Calculations with PBEsol in VASP are used to determine the biaxial strain in the (001) plane at which the net spin moment per atom of Co2Mo (cubic Laves) equals 0.512 μB, within 0.010 μB. Calculations are available only at the following settings: -2.4, -1.2, 0, +1.2 and +2.4 %.

Starting at 0 %, the calculation returns 0.377 μB. Too low so far. The direction cannot be inferred from a single run, so the next run is at -1.2 %, with a result of 0.337 μB. The last change moved away from the target. The next run is therefore made at +2.4 %, in the opposite direction, and gives 0.511 μB. This lies within the tolerance of the target value, and the search ends here.